Task: tune the biaxial strain in the (0001) plane until GeC (P3m1) has a volume per atom of 11.6 Å³, within 0.1 Å³. All runs are PBEsol in the unnamed plane-wave code. The available settings are limited to -4.5, -3, -1.5 and 0 %, and the answer must be sought among these.

Run 1 at 0 % gives 11.9 Å³.
The value so far is too high. Since stretching a crystal usually gives it more volume, the next run uses −3 %, which gives 11.3 Å³.
Drawing a straight line through the last two points puts the target near −1.5 %. So next is −1.5 %: 11.6 Å³.
That matches 11.6 Å³ within the tolerance. Search finished.